For KLaHf2O6 (Fm-3m), the question is which pressure gives a lattice parameter a of 8.05 Å within 0.01 Å. Each run is an r2SCAN+D3(BJ) calculation in the unnamed code. Calculations are available only at 0, 3, 6, 9 and 12 GPa.

Starting at 6 GPa, the run gives 8.12 Å. The last result is too high. As pressure usually shortens the lattice parameters, the next candidate is 12 GPa, whose run gives 8.04 Å. This value is close enough to 8.05 Å, so no further runs are needed. Total: two runs.